## Which of the crystals of space group Cm has the wanted effective electron mass

The task: among 17 crystals of space group Cm, find a crystal with an effective electron mass of 0.44 mₑ, within 0.02 mₑ. VASP with mBJ calculates one candidate after another. The crystal structures come from an earlier relaxation with r2SCAN. For each candidate, the minimum direct gap is already known from earlier calculations:

\begin{tabular}{lr}
\hline
candidate & minimum direct gap (eV) \\
\hline
MgPb4Se2S3 & 1.67 \\
GaInH6N2F6 & 7.85 \\
Al3Ga3SbAs5 & 1.31 \\
Al3GaO6 & 5.95 \\
Sc2AlGaSe6 & 1.06 \\
Ga2Cd3SnO8 & 1.74 \\
In4Te5S & 1.24 \\
Mg2SiGeO6 & 5.81 \\
Sc3AlIn3N7 & 2.21 \\
MgZn7O8 & 2.87 \\
Al3GaSe6 & 1.75 \\
Cd4Te3Se & 1.57 \\
AlGaIn2O6 & 3.86 \\
Al3InN4 & 3.22 \\
Al2Ga2SiO8 & 5.51 \\
Sc5InN6 & 2.79 \\
Sc2AlGaS6 & 1.60 \\
\hline
\end{tabular}

Earlier results for crystals of space group Cm show that those with a larger minimum direct gap mostly have a larger effective electron mass, and this guides the choice of the next candidate.

The search starts with Cd4Te3Se, whose effective electron mass comes out as 0.16 mₑ.

This is too low, so the next candidate has a larger minimum direct gap: Al2Ga2SiO8, with 5.51 eV. It gives 0.44 mₑ.

That matches the target of 0.44 mₑ, and the search stops after two runs.